The question is which strain along [010] under uniaxial stress brings the transverse strain of WMo2Se2S4 (Cm) to −0.38 %, within 0.04 %. Calculations with PET-OMat-S+D3(BJ) in UPET answer it. Runs are possible only at -1.5, -0.75, +0.75 and +1.5 %.

The first run, at −0.75 %, gives 0.18 %.

The value so far is too high. It is known that a crystal that is stretched in one direction usually shrinks across it. This points to +1.5 %. The run there gave −0.37 %. This is within the tolerance. The search ends.